Target: a volume per atom of 8.06 Å³ for SiO2 (rutile), within 0.02 Å³. The biaxial strain in the (100) plane is varied in PBEsol runs with VASP. Settings are limited to -2, -1, 0, +1 and +2 %.

Starting at 0 % gives 7.87 Å³. The value so far is too low. Since stretching a crystal usually gives it more volume, the next run uses +1 %, which gives 7.95 Å³. The linear estimate from the last two runs is about +2.4 %, so the next run is at +2 %, the nearest setting: 8.05 Å³. This is within tolerance of the target, so the search ends.